# Which biaxial strain in its plane brings the minimum optical phonon frequency of SnS2 (single layer) to a set value?

You vary the biaxial strain in its plane for SnS2 (single layer) until its minimum optical phonon frequency comes to 182.64 cm⁻¹ within 0.50 cm⁻¹. The calculations run in CP2K with PBE. Only the settings 0, +0.75, +1.5 and +3 % are available for runs.

At 0 %, the first calculation yields 184.29 cm⁻¹. The first value is too high, and the setting behind it already lies at the edge of the range. The remaining candidates all lie on one side, and +1.5 % comes next. It yields 181.31 cm⁻¹. A straight line through the two latest points meets the target at roughly +0.83 %. At +0.75 %, the nearest setting, the result is 183.63 cm⁻¹. The target of 182.64 cm⁻¹ lies between the results for +0.75 % and +1.5 %, which are neighbours among the available settings. Neither result falls within the tolerance, so the search ends without a match. The closest is +0.75 % with 183.63 cm⁻¹, and linear interpolation puts the target at about +1.07 %.